The question addressed is which share of Zn replaced by Cd brings the density of MgZnSeS (R3m) to 3.688 g/cm³, within 0.020 g/cm³. Answers are obtained from PBE calculations carried out in VASP. Within this study, a crystal can be evaluated at 0, 33.3, 66.7 and 100 % only.

At 100 %, the initial calculation yields 3.896 g/cm³. The first run used the extreme setting, and the value it gave is too high. Only settings on one side of the range remain, so 33.3 % is tried next. It gives 3.697 g/cm³. This value satisfies the tolerance, and the search therefore ends.